Dependence of the Fermi velocity of MoN (NiAs type) on biaxial strain in the (0001) plane

The aim was to find the biaxial strain in the (0001) plane that brings the Fermi velocity of MoN (NiAs type) to 7.001 ×10⁵ m/s, within 0.020 ×10⁵ m/s. The calculations used WC in FLEUR. Before these calculations, the structures were relaxed with PBEsol, which is a different method. No setting other than 0, +0.75, +1.5 and +2.25 % is accessible to the calculations.

At 0 %, the first calculation gave 7.060 ×10⁵ m/s. Starting at the limit of the range, the first run gave too high a value. The remaining settings all lie on one side of it. Of these, +1.5 % comes next. Its run gives 6.883 ×10⁵ m/s. Drawing a straight line through the last two results gives about +0.50 % for the target. The closest setting available, +0.75 %, gave 6.991 ×10⁵ m/s. This meets the tolerance. In total, the search required three runs.